Screening crystals of space group Pm-3m that contain boron for a target heat capacity at 300 K

The target is a heat capacity at 300 K of 21.1 J/(K·mol of atoms), within 0.3 J/(K·mol of atoms). There are 12 crystals of space group Pm-3m that contain boron to choose from. Each is calculated in turn with PET-OMAD-S in UPET.

All candidates have a known mean atomic mass. The table gives these values.

\begin{tabular}{lr}
\hline
candidate & mean atomic mass (u) \\
\hline
MgNi3B & 42 \\
BaB6 & 29 \\
Sc3SnB & 53 \\
Ti3PbB & 72 \\
Ti3AlB & 36 \\
Sc3TlB & 70 \\
Sc3PbB & 71 \\
SrB6 & 22 \\
CaB6 & 15 \\
ScRh3B & 73 \\
LuRh3B & 99 \\
YRh3B & 82 \\
\hline
\end{tabular}

We choose candidates using a trend in earlier results for crystals of space group Pm-3m that contain boron. In these, the heat capacity at 300 K is mostly higher when the mean atomic mass is higher.

1. For LuRh3B, the first candidate, the calculated heat capacity at 300 K is 22.2 J/(K·mol of atoms).
2. The value exceeds the target. YRh3B, whose mean atomic mass is lower at 82 u, is calculated next. It gives 22.0 J/(K·mol of atoms).
3. The result is above the target. The next choice is ScRh3B, with a lower mean atomic mass of 73 u. It gives 21.7 J/(K·mol of atoms).
4. A straight line through the last two results puts the target at a mean atomic mass of about 55 u. Of the candidates left, Sc3SnB comes nearest, with 53 u. It gives 22.0 J/(K·mol of atoms).
5. Against the rule of thumb, Sc3SnB gives a value further from the target. The mean atomic mass does not tell the whole story. We continue. Since the value is too high, we move to a lower mean atomic mass. The candidate is MgNi3B (42 u), which gives 21.2 J/(K·mol of atoms).

This matches the target of 21.1 J/(K·mol of atoms). The search stops with this crystal.